The aim is to find the biaxial strain in the (0001) plane at which the band gap of GaN (wurtzite) reaches 2.741 eV, within 0.020 eV. This is determined with G0W0@PBE calculations in VASP. All structures used here had previously been relaxed with PBEsol. Runs are available at 0, +0.8, +1.6 and +2.4 % and at no intermediate or further settings.

The first calculation is done at 0 % and gives 3.130 eV. With the first run at the edge of the range giving too high a value, the search could only move in one direction. +0.8 % was therefore used next and gave 3.008 eV. From the last two runs, a linear estimate gives roughly +2.55 %. The next run is therefore at +2.4 %, the nearest possible setting, and gives 2.730 eV. The result is within the tolerance, which ends the search. In total, three runs were needed.